Using GPAW 26.7.0 with PBEsol, runs at several settings were made to find the strain along [110] under uniaxial stress at which the effective hole mass of SiO2 (P4_12_12) is 1.719 mₑ, within 0.006 mₑ. Only the settings -1, 0, +1 and +2 % were available for the runs.

I started with a run at 0 %, which gives 1.759 mₑ. Because the value is too high and the direction is not yet known, the next run was made at +2 %, and it gives 1.678 mₑ.

Drawing a straight line through the last two results, the target would be reached at about +1.0 %. The closest setting available is +1 %, and it gives 1.723 mₑ. This is close enough to the target of 1.719 mₑ, so the search ended after three runs.